This search asks which of 12 crystals that contain lithium has a minimum direct gap of 1.862 eV to within 0.100 eV. Candidates are calculated one by one with PBE+D3(BJ), using the unnamed plane-wave code.

The table below lists the volume per atom of each candidate, taken from earlier calculations.

```
candidate	volume per atom (Å³)
KLiH2O2 (C2)	12.643
LiAsO2 (P3m1)	12.959
LiGeH3O3 (Pna2_1)	10.033
LiSiH3O3 (Pna2_1)	10.111
Li3AgAuCl5 (Imm2)	18.357
Li3AlGa2S6 (C2)	18.596
LiH3Se3C (Pna2_1)	20.084
LiHO (Cmcm)	7.420
LiAsF4 (C2/m)	13.130
Li2AuF5 (Cmcm)	14.684
LiLaTiO4 (P4/nmm)	12.150
LiH3CO3 (Pna2_1)	9.567
```

In earlier results for crystals that contain lithium, a larger volume per atom usually came with a smaller minimum direct gap. The search makes use of this. We start with LiSiH3O3, which gives 4.921 eV. Since the value is too high, we move to LiH3Se3C, which has a larger volume per atom (20.084 Å³). The result is 1.930 eV. So this is the crystal that matches the target of 1.862 eV, and the search ends.